Among 11 crystals that contain tellurium, the aim is to find a crystal with a band gap of 2.37 eV, within 0.10 eV. The calculations use evGW0@PBEsol in VASP 6.6.1 and treat one candidate at a time. Structural relaxation had been done earlier, with r2SCAN.

The mean atomic mass of each candidate is already known and is listed below.

| candidate | mean atomic mass (u) |
|---|---|
| Ge3Te2Se (P-3m1) | 92.01 |
| Pb3Te2Se (P-3m1) | 159.30 |
| Al3GaTe2S4 (Cm) | 53.41 |
| ZnTe (wurtzite) | 96.49 |
| AlGaTeS2 (Cc) | 57.69 |
| AlGa3Te2S4 (Cm) | 61.96 |
| Ga2TeS2 (I4_1md) | 66.23 |
| Al2TeS2 (I4_1md) | 49.14 |
| ZnTe (zinc blende) | 96.49 |
| ZnTe (P6_422) | 96.49 |
| TeO3 (R-3c) | 43.90 |

Since earlier results for crystals that contain tellurium show that those with a higher mean atomic mass mostly have a smaller band gap, the mean atomic mass of each candidate offered a guide to where its band gap would lie.

Starting with Pb3Te2Se, the calculation gives 1.02 eV. The result lies below the target. The next candidate therefore has a lower mean atomic mass: ZnTe (wurtzite), at 96.49 u, which gives 2.34 eV. This is the crystal sought, since its result meets the target of 2.37 eV.